To find the biaxial strain in the (0001) plane at which LaCl3 (P6_3/m) had a mean nearest-neighbour distance of 2.86 Å, within 0.01 Å, a series of PBEsol calculations was run in VASP 6.6.1. The calculations were restricted to the settings -4.5, -3, -1.5 and 0 %, and no other values were accessible.

The search began at 0 %, which gave 2.92 Å. Because stretching a crystal usually moves its atoms apart, and the value obtained so far was too high, the appropriate next setting was −1.5 %. It gave 2.89 Å. Drawing a straight line through the last two results placed the target near −3.0 %. The closest setting available was −3 %, and it gave 2.86 Å. This was within the tolerance, and the search ended there.